The target is a band gap of 1.800 eV for ScTaGe2O6 (Fm-3m), with a tolerance of 0.010 eV. The pressure is varied between runs, each calculated with PBE in Quantum ESPRESSO 7.5. At settings other than 0, 4, 8, 12 and 16 GPa, no runs could be done.

The first run, at 0 GPa, gives 1.626 eV. Since the search began at an end of the range and the result there is too low, only one side of the range is left to examine. The calculation at 4 GPa gives 1.688 eV. A linear estimate from the last two results places the target near 11.2 GPa. The run is made at 12 GPa, the closest available setting, and yields 1.800 eV. This result is close enough to the target of 1.800 eV, so the search stops here, after three runs in total.

The following table records each run in the sequence in which it was made.

\begin{tabular}{lr}
\hline
pressure (GPa) & band gap (eV) \\
\hline
0 & 1.626 \\
4 & 1.688 \\
12 & 1.800 \\
\hline
\end{tabular}